The question was which of 12 crystals of space group Cm reaches a mean nearest-neighbour distance of 2.5200 Å within 0.0400 Å, and we answered it by calculating one candidate at a time with LDA in SIESTA. The table gives the known mean atomic mass of every candidate.

```
candidate      mean atomic mass (u)
Ga3AlAs4                       67.0
LiSiGeN3                       24.9
NbMoAs4                        81.4
Ga4In4As3P5                    69.9
Al3GaIn2N6                     38.7
Mg2SnSe2O2                     51.0
SiGe5C4                        43.9
YGaN2                          46.7
CdPbTe2                       143.7
NbW3TeSe4S3                    98.7
Bi3Sb3Te6SeS2                 126.7
AlGaSe3                        66.7
```

The choice is guided by earlier results for crystals of space group Cm, in which a higher mean atomic mass mostly came with a larger mean nearest-neighbour distance.

A first calculation for Bi3Sb3Te6SeS2 yields a mean nearest-neighbour distance of 2.9647 Å.

Since the result is too high, we chose NbMoAs4, whose mean atomic mass is lower at 81.4 u, and obtained 2.5726 Å.

Joining the last two results by a straight line suggests a mean atomic mass of roughly 75.3 u. The closest remaining candidate is Ga4In4As3P5, at 69.9 u, which yields 2.4279 Å.

Taken together, the results so far and the rule guiding the search place the wanted crystal at a mean atomic mass between 69.9 u and 81.4 u, but none of the remaining untried candidates falls in that range. The closest result was that of NbMoAs4, at 2.5726 Å, so the search ends here after three runs without a match.